### Finding the biaxial strain in the (0001) plane that gives LiAsO3 (R-3) a chosen mean nearest-neighbour distance

For LiAsO3 (R-3), we search for the biaxial strain in the (0001) plane that gives a mean nearest-neighbour distance of 1.873 Å within 0.002 Å. The calculations use PET-OMAD-S in UPET. Only the settings -1.6, -0.8, 0, +0.8 and +1.6 % are open to calculation.

The first run, at 0 %, gives 1.882 Å. The current result is too high. It is known that stretching a crystal usually moves its atoms apart. The search accordingly steps to -1.6 %, where the value becomes 1.867 Å.

Drawing a straight line through the last two results, we expect the target at about -0.96 %. The nearest setting, -0.8 %, yields 1.874 Å. With this value inside the tolerance, no further run is needed.